Calculations with PET-OMat-S in UPET are used to find, among 11 mercury-doped crystals, one whose change in volume per atom is 0.939 % within 0.200 %. Candidates are taken one at a time.

For each candidate, the distance to the site's neighbours is already known from previous calculations and is tabulated below.

```
candidate	crystal structure	defect	mean distance to neighbours (Å)
AlAgTe2	I-42d	Hg-doped, cell of 32 atoms	2.840
GaSb	zinc blende	Hg-doped, cell of 32 atoms	2.792
BPS4	I-4	Hg-doped, cell of 30 atoms	2.516
Al6InSb7	R3m	Hg-doped, cell of 56 atoms	2.788
GaIn4Sb3As2	R3m	Hg-doped, cell of 30 atoms	2.758
NaNO3	R-3c	Hg-doped, cell of 40 atoms	2.717
Li2TaNbO6	R3	Hg-doped, cell of 40 atoms	2.458
Cu2ZnSnS4	I-4	Hg-doped, cell of 32 atoms	2.567
AuPt	WC type	Hg-doped, cell of 36 atoms	2.888
Ga2S3	Cc	Hg-doped, cell of 40 atoms	2.571
AlGa2As2P	I-4m2	Hg-doped, cell of 30 atoms	2.617
```

For mercury-doped crystals, previous results indicate that the distance to the site's neighbours and the change in volume per atom tend to move in opposite directions, a larger distance to the site's neighbours mostly accompanying a smaller change in volume per atom. The next candidate is chosen with this in mind.

1. Beginning with Hg-doped Ga2S3, the result is 1.227 %.
2. The result is above the target, which points to a crystal with a larger distance to the site's neighbours. Hg-doped NaNO3, whose distance to the site's neighbours is 2.717 Å, gives 4.903 %.
3. The result for Hg-doped NaNO3 moved away from the target, against the rule of thumb, so distance to the site's neighbours is not all that counts. The search continues. Since the result exceeds the target, Hg-doped AuPt is chosen next for its larger distance to the site's neighbours of 2.888 Å. Its value is 0.409 %.
4. A linear estimate from the last two results places the target at a distance to the site's neighbours of about 2.868 Å. The nearest remaining candidate is Hg-doped AlAgTe2, at 2.840 Å, which yields 1.121 %.

Being within the tolerance, this crystal satisfies the search, and no further candidates are examined.